## Screening crystals of three elements by transverse speed of sound

Which of 12 crystals of three elements has a transverse speed of sound of 1.24 km/s, to within 0.20 km/s? The transverse speed of sound is calculated for one candidate at a time, with GFN1-xTB in tblite.

Earlier calculations give the mean nearest-neighbour distance of each candidate, as listed in the table below.

| candidate | mean nearest-neighbour distance (Å) |
|---|---|
| AlIn2P3 (P3m1) | 2.49 |
| Ga5As2P3 (R3m) | 2.45 |
| Al2In3P5 (I-4m2) | 2.49 |
| B2PN (Pmn2_1) | 1.69 |
| Si3GeC4 (P-43m) | 1.95 |
| Si4Ge7Sn3 (R3m) | 2.49 |
| Ag3BrCl2 (Immm) | 2.78 |
| Si5GeSn2 (Cmm2) | 2.45 |
| Cu6Br5Cl (P31m) | 2.45 |
| Al2InP3 (P3m1) | 2.42 |
| Si5Ge6Sn (Pm) | 2.46 |
| Si7SnC8 (P3m1) | 1.94 |

Earlier results for crystals of three elements show that those with a larger mean nearest-neighbour distance mostly have a lower transverse speed of sound, and we use this to guide the choice. Our first candidate, Si4Ge7Sn3, gives 2.48 km/s. This is too high, so the next candidate should have a larger mean nearest-neighbour distance: Ag3BrCl2, with 2.78 Å. It gives 1.14 km/s. As this falls within the tolerance, the search ends with this crystal, after two runs in total.